Using PBE in VASP, we will calculate the density of 10 crystals that contain germanium one by one until we find one at 3.0 g/cm³, allowing a deviation of 0.3 g/cm³.

We already know the mean atomic mass of all candidates. It is listed below.

| candidate | structure | mean atomic mass (u) |
|---|---|---|
| Ru6SiGe | P4/mmm | 88 |
| Li7Ge2 | Cmmm | 22 |
| Mg3In3SiGe | P1 | 65 |
| Mn2Co4HgGe | R-3m | 77 |
| Cu5Ge2 | R-3m | 66 |
| ZrSiGeN4 | Pm | 35 |
| Mn3Ni3Ge2 | R-3m | 61 |
| CdGePN | P3m1 | 58 |
| ZrHfGe2 | Immm | 104 |
| Na2GeO3 | Cmc2_1 | 28 |

Among crystals that contain germanium, those with a higher mean atomic mass have mostly shown a higher density in earlier results. That rule guides the choice here.

As a first try, ZrHfGe2 gives 9.0 g/cm³. Because the result is too high, we choose CdGePN, whose mean atomic mass of 58 u is lower. Its result is 5.1 g/cm³. Next, we draw a straight line through the last two results. It meets the target near a mean atomic mass of 33 u, so we take ZrSiGeN4, the closest remaining candidate at 35 u, and get 4.4 g/cm³. The value lies above the target. A crystal with a lower mean atomic mass is therefore next: Li7Ge2, whose mean atomic mass is 22 u. It gives 2.4 g/cm³. From the last two results, a linear estimate points to a mean atomic mass of roughly 26 u. We try Na2GeO3, whose mean atomic mass of 28 u is nearest, and obtain 3.2 g/cm³. Here we have found the crystal we wanted, after five runs.